**Screening crystals of three elements by maximum zone-centre phonon frequency without LO shift**

One at a time, 12 crystals of three elements are calculated with SevenNet-l3i5 in SevenNet 0.13.0 until one reaches a maximum zone-centre phonon frequency without LO shift of 683.1 cm⁻¹, within 20.0 cm⁻¹.

Earlier calculations provide these mean nearest-neighbour distances for the candidates:

| candidate | mean nearest-neighbour distance (Å) |
|---|---|
| AlGaS3 (R-3) | 2.396 |
| NbAsO4 (Cmmm) | 2.030 |
| Pd3IrSi4 (P4mm) | 2.468 |
| La2CoO4 (I4/mmm) | 2.146 |
| Cu2SnO4 (spinel) | 2.051 |
| CuAg5Sn2 (Pmm2) | 2.909 |
| Ni9Sn2Sb (I4/mmm) | 2.602 |
| Zr3GeO8 (Pmmm) | 2.155 |
| Na3AsTe4 (P-42_1c) | 2.847 |
| LaSiB12 (P4/mmm) | 1.863 |
| Ta2Nb3C5 (C2/m) | 2.239 |
| Ta3AlC (Pm-3m) | 2.307 |

Earlier results for crystals of three elements show that a larger mean nearest-neighbour distance mostly goes with a lower maximum zone-centre phonon frequency without LO shift. This guides the choice. The first candidate is Ta3AlC, with a maximum zone-centre phonon frequency without LO shift of 541.6 cm⁻¹. Since the result lies below the target, Zr3GeO8 comes next, with a smaller mean nearest-neighbour distance of 2.155 Å. Its value is 665.1 cm⁻¹. This crystal fits the target, and no further candidates are needed.